### Matching a prescribed Debye temperature within a set of crystals that contain indium

Which of 13 crystals that contain indium has a Debye temperature of 735 K, within 20 K, is settled here by calculating the candidates one after another with PBEsol in SIESTA. The following table gives the known mean atomic mass of every candidate.

```json
[
  {"candidate": "AlInF6 (R-3)", "mean atomic mass (u)": 32.0},
  {"candidate": "AlInSbN (P3m1)", "mean atomic mass (u)": 69.4},
  {"candidate": "KGaIn2 (F-43m)", "mean atomic mass (u)": 84.6},
  {"candidate": "GaInTe2 (I4/mcm)", "mean atomic mass (u)": 109.9},
  {"candidate": "InPt3 (Cu3Au type)", "mean atomic mass (u)": 175.0},
  {"candidate": "In4Sb3P (P-43m)", "mean atomic mass (u)": 106.9},
  {"candidate": "YScInN3 (I4mm)", "mean atomic mass (u)": 48.5},
  {"candidate": "InNiSn (half-Heusler)", "mean atomic mass (u)": 97.4},
  {"candidate": "InAlSb2 (P-4m2)", "mean atomic mass (u)": 96.3},
  {"candidate": "GaInAs2 (P3m1)", "mean atomic mass (u)": 83.6},
  {"candidate": "AlInB2O6 (R-3)", "mean atomic mass (u)": 25.9},
  {"candidate": "InCuTeS (R3m)", "mean atomic mass (u)": 84.5},
  {"candidate": "AlIn2P3 (I-4m2)", "mean atomic mass (u)": 58.3}
]
```

Among crystals that contain indium, a higher mean atomic mass has mostly gone with a lower Debye temperature in earlier results, and the choice of candidates follows this.

The first candidate is InPt3, with a Debye temperature of 274 K. The result is too low, so the next candidate should have a lower mean atomic mass: AlInSbN, at 69.4 u, which gives 246 K. Moving away from the target, the result for AlInSbN runs against the rule of thumb, and mean atomic mass evidently is not all that counts. The search goes on. Next comes AlInB2O6, chosen for its lower mean atomic mass of 25.9 u because the last result was too low, and it yields 726 K. Since the result is close enough to the target of 735 K, this is the crystal sought, found after three runs.